For TiN (rock salt), a volume per atom of 9.84 Å³ is wanted, within 0.03 Å³. The biaxial strain in the (110) plane that gives it is found from PBE calculations in GPAW. Only the settings 0, +1, +2 and +3 % are available for runs.

A first run at 0 % gives 9.62 Å³.
+1 % is chosen next. The reason is that the current value is too low and stretching a crystal usually gives it more volume. The run at +1 % gives 9.75 Å³.
A straight line through the last two runs reaches the target at about +1.7 %. The nearest available setting is +2 %. It gives 9.89 Å³.
Between +1 % and +2 %, no further settings are available. The target of 9.84 Å³ falls between their results, but neither is within the tolerance. The closer value, 9.89 Å³, is given by +2 %. By a straight line between the two results, the target would be reached at about +1.6 %.